**The biaxial strain in its plane at which ReMo2Se3S3 (single layer) attains a chosen mean nearest-neighbour distance**

Using VASP with PBE, we looked for the biaxial strain in its plane at which ReMo2Se3S3 (single layer) attains a mean nearest-neighbour distance of 2.445 Å, accepting results within 0.001 Å. Runs are available at -2, -1, 0, +1 and +2 % and at no other settings.

A first run at -1 % returns 2.436 Å. The value so far is too low. Since stretching a crystal usually moves its atoms apart, the next run moved to +1 %, which gave 2.445 Å. That result lies within the tolerance, and no further runs were needed. The search took two runs in total.